Among 11 crystals that contain tantalum, a crystal with a density of states near the Fermi level of 0.414 states/eV per atom (tolerance 0.030 states/eV per atom) was sought. Each candidate was calculated in turn with PBEsol in VASP 6.6.1. Values of mean nearest-neighbour distance for all candidates, taken from previous calculations, were as follows.

```
candidate   structure  mean nearest-neighbour distance (Å)
TaRu3        P6_3/mmc                               2.6907
HfTa2Nb2N5     I4/mmm                               2.1833
TiTaMo4          Cmmm                               2.6999
TiTa2N3          Amm2                               2.1835
Ta3Nb3Ga4        Amm2                               2.5574
Ta3NbSi2         Fmm2                               2.5899
TaNb3C4          Pmmm                               2.2161
TiTaW2           Cmm2                               2.7174
Ta2C        CdI2 type                               2.1797
Ta2VW3           Cmmm                               2.6778
HfTa3N4          C2/m                               2.2210
```

For crystals that contain tantalum, earlier results indicated that the density of states near the Fermi level was mostly higher where the mean nearest-neighbour distance was larger. The search made use of this.

1. The initial candidate, HfTa3N4, yielded a density of states near the Fermi level of 0.308 states/eV per atom.
2. To bring the value up, a larger mean nearest-neighbour distance was needed. Ta3Nb3Ga4, at 2.5574 Å, was calculated and returned 0.366 states/eV per atom.
3. Too low. The next candidate, Ta3NbSi2, had a larger mean nearest-neighbour distance (2.5899 Å) and gave 0.592 states/eV per atom.

Result: no crystal found. The rule used for the search, together with the results obtained, indicated a mean nearest-neighbour distance between 2.5574 Å and 2.5899 Å. None of the candidates not yet tried lay within those limits. The closest was Ta3Nb3Ga4, at 0.366 states/eV per atom. In total, three runs were made.